A worked search: electron affinity across films with (11-20) faces that contain oxygen

The task is to find which of 11 films with (11-20) faces that contain oxygen has an electron affinity of 4.055 eV, within 0.100 eV. We shall calculate the electron affinity with PBE in CP2K, taking one candidate after another. Before these calculations, the crystal structures were relaxed with a different method, PBEsol.

Before we begin, it helps to look at the band gap of each candidate, known from earlier calculations.

```
candidate            crystal structure                    film  band gap (eV)
Li2NbBiO6(11-20)                   R-3                   7.8 Å            1.0
Sc2TeSeO(11-20)                    R3m                   3.7 Å            1.4
LiGaO2(11-20)                     R-3m                   4.4 Å            2.0
HfCdO3(11-20)                      R3c                   8.3 Å            2.3
ScInO3(11-20)                      R3c                  10.8 Å            2.1
Mg3ZnO4(11-20)                    R-3m                   6.0 Å            1.5
BaTaSbO6(11-20)                   P312                   8.1 Å            2.4
GaAgO2(11-20)                     P3m1                   9.4 Å            0.3
CaHfO2F2(11-20)                    R3m                   5.5 Å            4.6
Mg3Zn5Ni2O10(11-20)                  –  8 Å, Ni at the surface            0.3
La3YO6(11-20)                     P3m1                   5.8 Å            2.5
```

Earlier results for films with (11-20) faces that contain oxygen show that those with a larger band gap mostly have a smaller electron affinity. We use this to guide our choice. First, Mg3Zn5Ni2O10(11-20): the calculation gives 4.886 eV. Since the value is too high, we look for a larger band gap. Li2NbBiO6(11-20) has 1.0 eV, and its result is 6.072 eV. For Li2NbBiO6(11-20), the result moved away from the target, not towards it. The band gap clearly does not tell the whole story, so the search goes on. We are above the target, so we go to La3YO6(11-20), whose band gap is larger at 2.5 eV. This gives 1.152 eV. A straight line through the last two results puts the target at a band gap of about 1.6 eV. Of the crystals left, Mg3ZnO4(11-20) comes nearest, with 1.5 eV, and it gives 3.432 eV. Using a linear estimate from the last two results, the target should lie at a band gap of about 1.2 eV. The nearest candidate left is Sc2TeSeO(11-20), at 1.4 eV, which gives 4.117 eV. This lies within the tolerance, so we have found our crystal after five runs.